For Mo2TeSe3 (P3m1), we search for the biaxial strain in the (0001) plane that brings the effective electron mass to 0.44 mₑ, allowing a deviation of 0.01 mₑ. All runs use PBE+D3(BJ) in GPAW. Only the following settings are available for runs: -2.4, -1.2, 0 and +2.4 %.

At +2.4 %, the starting point, the result is 0.69 mₑ. The result at the extreme setting exceeds the target, which leaves settings on a single side. Of these, 0 % is the next to run, and it returns 0.52 mₑ. If the value changes linearly, the target lies at about -1.1 %. So we take -1.2 %, the nearest setting, and find 0.48 mₑ. From a straight line through the last two points we estimate -2.4 %. The closest setting available is -2.4 %, giving 0.44 mₑ. Since this is within the tolerance, the search is finished after four runs.